This search asks at which biaxial strain in the (001) plane the volume per atom of La2AlPtSn2 (Imm2) reaches 27.15 Å³, within 0.03 Å³. SevenNet-l3i5 calculations in SevenNet 0.13.0 answer it. Runs exist only at the following settings: 0, +0.8, +1.6 and +2.4 %.

Starting at 0 %, the calculation gives 26.76 Å³. Because the value is too low and stretching a crystal usually gives it more volume, the search chooses +1.6 % next. That run returns 27.16 Å³. With this result inside the tolerance, the search is complete.